The aim is to determine at which share of S replaced by Se the volume per atom of PbS (rock salt) reaches 29.002 Å³, within 0.100 Å³. This is addressed with calculations at the PBEsol level in SIESTA 5.4.2. Calculations are available only at 0, 25, 50, 75 and 100 %.

A first calculation at 0 % yields 26.210 Å³. A value that is too low at the very edge of the range leaves only one direction open. Accordingly, 50 % is tried next, with a result of 27.692 Å³. The last two results, joined by a straight line, point to about 94 %. The nearest available setting is used, at 100 %, and gives 29.047 Å³. This is within the tolerance of the target, and the search ends here.